**Finding the biaxial strain in the (10-10) plane at which LaGaIn (P-6m2) reaches a target strain normal to the plane**

Calculations with PBEsol in VASP were used to determine the biaxial strain in the (10-10) plane at which LaGaIn (P-6m2) attains a strain normal to the plane of -0.40 %, within 0.08 %. Within this study, runs can be made at -1.5, -0.75, +0.75 and +1.5 % and at no other setting.

A first calculation at +1.5 % results in -0.82 %. At this stage the result was too low. It is known that a crystal that is stretched in a plane usually gets thinner across it, so +0.75 % was chosen next, giving -0.42 %. The result agrees with the target of -0.40 % within the tolerance, so the search stopped here.